### Which share of As replaced by P gives the target band gap for Al2SbAs (P-4m2)

To find out which share of As replaced by P brought the band gap of Al2SbAs (P-4m2) to 0.576 eV (within 0.005 eV), I did a series of calculations in VASP 6.6.1 with PBEsol. I was limited to runs at 0, 25, 50, 75 and 100 %, so no intermediate settings were tried.

At 75 %, the first result was 0.541 eV. This was too low. With only one result I could not tell which way to move, so the second run was at 25 %, giving 0.590 eV.

From a linear estimate based on the last two runs, the target lay at about 39 %. I used 50 %, the nearest setting available, and got 0.567 eV. The target of 0.576 eV could not be reached with the available settings. It sat between the results for the adjacent settings 25 % and 50 %, neither of which was within the tolerance. 50 % was the closer one, at 0.567 eV, and linear interpolation suggested about 40 %.

For reference, these were all the runs, in the order they were done:

| share replaced (%) | band gap (eV) |
|---|---|
| 75 | 0.541 |
| 25 | 0.590 |
| 50 | 0.567 |